The task is to find, among 12 crystals of space group C2/m, one whose band gap equals 3.7 eV within 0.2 eV. Each candidate is calculated in turn with VASP at the r2SCAN level. The formation energy of each candidate is known from earlier calculations and is listed in the following table.

| candidate | formation energy (eV/atom) |
|---|---|
| La5YTa2O14 | −3.6898 |
| Mg6CdHgF16 | −3.3783 |
| Ta4WMo3N8 | −0.8013 |
| Cr6C5 | 0.1112 |
| Pb7SeS6 | −0.6749 |
| Co2NiCuSn4 | 0.0095 |
| Cd2Pb3Te2Se3 | −0.5590 |
| YSc4InN6 | −1.7661 |
| SiGe3O8 | −2.1126 |
| HfMoN2 | −1.2414 |
| Ba3Ge2Pb7 | −0.4312 |
| Ge6Te3Se2S | −0.0501 |

In earlier results for crystals of space group C2/m, the formation energy and the band gap mostly change in opposite directions: a higher formation energy is accompanied by a smaller band gap. The choice of candidates follows this trend.

The first candidate is HfMoN2, and its band gap comes out as 0.0 eV. Too low a value calls for a lower formation energy, and La5YTa2O14, with −3.6898 eV/atom, is calculated next, yielding 3.8 eV. The search is ended here, since this crystal is the one sought. It was found after two runs.